Finding the share of Sb replaced by As that gives NbFeSb (half-Heusler) a chosen lattice parameter a

Calculations with PBEsol in VASP are used to find out at which share of Sb replaced by As the lattice parameter a of NbFeSb (half-Heusler) equals 5.7731 Å, within 0.0100 Å. Only the following settings are available for runs: 0, 25, 50, 75 and 100 %.

Starting at 100 %, we find 5.6334 Å.

An initial calculation at the limit of the range gave a value below the target. Only settings in one direction are therefore left, and 75 % follows with 5.7019 Å.

The linear estimate from the last two runs is about 49 %. The nearest setting we can use is 50 %, and it yields 5.7668 Å.

The value falls within the tolerance, so no further runs are needed. In all, the search took three runs.